### Tuning the mean nearest-neighbour distance of ZnCdHg2S4 (Amm2) through the biaxial strain in the (100) plane

Using PET-OMAD-S+D3(BJ) in UPET 0.3.1, we search for the biaxial strain in the (100) plane that gives ZnCdHg2S4 (Amm2) a mean nearest-neighbour distance of 2.4452 Å, within 0.0020 Å. The choice is limited to 0, +1.5, +3 and +4.5 %, because runs were possible only at these settings.

At +1.5 %, the first calculation gives 2.4163 Å. Up to this point the value was too low. It is known that stretching a crystal usually moves its atoms apart, so the search moved to +4.5 % and obtained 2.4459 Å. This is within the tolerance, so the search ended after two runs.